To find a density of states near the Fermi level of 0.41 states/eV per atom, within 0.02 states/eV per atom, among 8 films with (010) faces, I ran PBE+D3(BJ) calculations in CP2K 2026.2 for one candidate after another.

Earlier calculations provide the mean nearest-neighbour distance for every candidate, as shown in the following table.

```
candidate         crystal structure                    film  mean nearest-neighbour distance (Å)
CuSn4(010)                     Ccce                   6.0 Å                               2.7537
Ba6SiGe3Sb2(010)                  –  8 Å, Sb at the surface                               3.0284
Ba6SiGe3As2(010)                  –  8 Å, As at the surface                               2.9880
Te(010)                       Pm-3m                  11.4 Å                               3.1221
Al3Ag(010)                     C2/m                   7.4 Å                               2.7485
SiGeC(010)                     Imm2                   6.8 Å                               2.0056
Ba2SiGe(010)                      –  8 Å, Si at the surface                               2.9587
Ba6SiGe3Pb2(010)                  –  8 Å, Pb at the surface                               3.0356
```

Among films with (010) faces, a larger mean nearest-neighbour distance has generally gone together with a higher density of states near the Fermi level in earlier results. The selection here is guided accordingly.

The calculation for Ba6SiGe3As2(010), the first candidate, gives 0.82 states/eV per atom. That is too high, so the next candidate should have a smaller mean nearest-neighbour distance: Al3Ag(010), at 2.7485 Å. It gave 0.42 states/eV per atom. This crystal is therefore the one that was sought.